**Adjusting the strain along [11-20] under uniaxial stress to reach a target density in MoSe2 (P6_3/mmc)**

At which strain along [11-20] under uniaxial stress does the density of MoSe2 (P6_3/mmc) reach 7.19 g/cm³, within 0.01 g/cm³? To answer this I ran calculations with PBE+D3(BJ) in VASP. The calculations can only be carried out at -1.5, -0.75, 0, +0.75 and +1.5 %, so the answer is limited to these settings.

The calculation at 0 %, the first of the series, gave 7.12 g/cm³.

It is known that stretching a crystal usually lowers its density. As the value was too low, the next run used −1.5 %, and the result was 7.19 g/cm³.

With this result the target is met within the tolerance, after two runs.